We search for the share of B replaced by P that brings the lattice parameter c of YRu3B2 (P6/mmm) to 3.0457 Å, within 0.0030 Å, using MACE-MPA-0 calculations in MACE. Only the settings 0, 8.33, 16.67 and 25 % are accessible to the calculations.

We start at 25 % and obtain 3.0652 Å.

With the value of the first run too high at the extreme setting, the search can proceed in one direction only. It continues with 16.67 %, giving 3.0475 Å. With 3.0475 Å at 16.67 %, the search ends after two runs.